Calculations with LDA in the unnamed code serve to find the uniaxial strain along z at which the pressure of GaAs (zinc blende) equals -2.00 GPa within 0.10 GPa. No settings other than -3, -2.5, -2, -1.5, -1, -0.5, +0.5, +1, +1.5, +2, +2.5 and +3 % were accessible to the calculations.

The initial run at -1.5 % yields 1.17 GPa. The result is too high, and because stretching a crystal lowers the pressure in it, the search moves to +1 %, where the value is -0.72 GPa. A straight line through the last two runs reaches the target at about +2.69 %. The nearest available setting, +2.5 %, gives -1.73 GPa. Drawn through the last two runs, a straight line meets the target at about +2.90 %. The next run is at +3 %, the nearest setting, and gives -2.05 GPa. The result meets the target of -2.00 GPa within the tolerance, so the search stops here.

All runs are collected in the table below, in chronological order.

```
strain (%)	pressure (GPa)
-1.5	1.17
1	-0.72
2.5	-1.73
3	-2.05
```